One candidate at a time, PET-OMat-S calculations in UPET give the elastic constant C44 of 15 crystals of space group P6/mmm until one reaches 46.63 GPa, within 3.00 GPa.

Known from earlier calculations, the mean nearest-neighbour distance values of the candidates are as follows.

| candidate | mean nearest-neighbour distance (Å) |
|---|---|
| TiFe6Si6 | 2.40 |
| ScNi3B2 | 2.20 |
| LaNi2Si3 | 2.54 |
| CaAg3Pt2 | 2.83 |
| SrTiGa4 | 2.69 |
| HfFe6Si6 | 2.41 |
| ZrCo3P2 | 2.36 |
| SrZrNi10 | 2.47 |
| ZrFe6Si6 | 2.41 |
| LaOs3Pb2 | 2.88 |
| CoSn | 2.62 |
| YRu3Sn2 | 2.78 |
| YB2 | 2.17 |
| YAl3Ag2 | 2.73 |
| ThNi2 | 2.59 |

Among crystals of space group P6/mmm, those with a larger mean nearest-neighbour distance mostly have a lower elastic constant C44, according to earlier results. The choice follows that.

To begin, TiFe6Si6 was calculated. It gives 113.80 GPa. The last result is above the target, so the search moves to a larger mean nearest-neighbour distance. YAl3Ag2, with 2.73 Å, gives 44.96 GPa. With this result, the crystal sought is identified.